**Screening of crystals of space group R3 for Debye temperature**

Among 9 crystals of space group R3, a crystal is sought whose Debye temperature equals 520.18 K, within 10.00 K. Each candidate is calculated in turn with PBE in the unnamed code.

Known from earlier calculations, the volume per atom of the candidates is as follows.

\begin{tabular}{lr}
\hline
candidate & volume per atom (Å³) \\
\hline
Mg2TiSiO6 & 9.754 \\
ZnCdGeSnO6 & 12.687 \\
La2ScAlO6 & 13.647 \\
AlGaIn2O6 & 11.219 \\
LuAl3O6 & 9.819 \\
HfCd2SnO6 & 12.989 \\
ScAlGa2O6 & 10.148 \\
Mg2SiSnO6 & 10.306 \\
LaGaB2O6 & 12.039 \\
\hline
\end{tabular}

Earlier results for crystals of space group R3 show that those with a larger volume per atom mostly have a lower Debye temperature, and this guides the choice.

The search starts with LaGaB2O6, whose Debye temperature is found to be 408.59 K. A smaller volume per atom is needed after this low result, and AlGaIn2O6, at 11.219 Å³, is calculated next, giving 524.99 K. Since its value falls within the tolerance, this crystal is the one sought.